## Screening crystals of two elements for a wanted band gap

Goal: find, among 12 crystals of two elements, a crystal whose band gap is 3.2 eV give or take 0.2 eV. Method: GLLB-SC, code: GPAW, one crystal per run. The crystal structures were relaxed beforehand with HSE06+D3, not with the method used for these values. The table below lists the mean atomic mass of each candidate, which is already known.

<table>
<tr><th>candidate</th><th>structure</th><th>mean atomic mass (u)</th></tr>
<tr><td>HfS3</td><td>P2_1/m</td><td>68.67</td></tr>
<tr><td>SnSe2</td><td>P6_3mc</td><td>92.22</td></tr>
<tr><td>WS2</td><td>R3m</td><td>82.65</td></tr>
<tr><td>CS2</td><td>rutile</td><td>25.38</td></tr>
<tr><td>SnS2</td><td>CdI2 type</td><td>60.94</td></tr>
<tr><td>GeCl3</td><td>R-3</td><td>44.75</td></tr>
<tr><td>HfSe2</td><td>CdI2 type</td><td>112.14</td></tr>
<tr><td>GaSe</td><td>R3m</td><td>74.35</td></tr>
<tr><td>InSe</td><td>R3m</td><td>96.90</td></tr>
<tr><td>SO2</td><td>Aea2</td><td>21.35</td></tr>
<tr><td>AsCl3</td><td>R-3</td><td>45.32</td></tr>
<tr><td>GaSe</td><td>P-6m2</td><td>74.35</td></tr>
</table>

To pick candidates we lean on earlier results for crystals of two elements: those with a higher mean atomic mass mostly have a smaller band gap.

The first candidate is HfSe2. Its band gap comes out as 1.2 eV. Too low. The next candidate is GaSe (R3m), with a lower mean atomic mass of 74.35 u, and it gives 1.8 eV. The result is below the target. We move to a lower mean atomic mass and pick AsCl3 (45.32 u), which gives 6.1 eV. A linear estimate from the last two results points to a mean atomic mass of about 64.90 u. The closest remaining candidate is HfS3, at 68.67 u. It gives 2.0 eV. A straight line through the last two results puts the target at a mean atomic mass of about 61.84 u. Of the candidates left, SnS2 comes nearest (60.94 u), and it gives 2.9 eV. Closing this search with no result. The mean atomic mass we need lies between 45.32 u and 60.94 u, judging from the results and from the rule we used to choose candidates. There is no candidate left untried in that range. Our best result was 2.9 eV, obtained for SnS2.